**Which strain along [010] under uniaxial stress brings the uniaxial stress of KNaTiO3 (C2/c) to a set value?**

You vary the strain along [010] under uniaxial stress for KNaTiO3 (C2/c) until its uniaxial stress comes to -1.46 GPa within 0.30 GPa. The calculations run in VASP 6.6.1 with PBEsol. For this task, you pick your runs from -3, -1.5, +1.5 and +3 % and from nothing else.

You start at -3 % and obtain -2.81 GPa. The current value is too low. From physics we know that more stretching needs more tensile stress, so +1.5 % is the sensible next choice. It yields 1.24 GPa.

Drawing a straight line through the last two results puts the target near -1.5 %. The run at -1.5 %, the nearest setting, gives -1.36 GPa. The value is within the tolerance, and the search ends after three runs.

The table below lists every run described above, in the order in which they were made.

```
strain (%)  uniaxial stress (GPa)
-3                          -2.81
1.5                          1.24
-1.5                        -1.36
```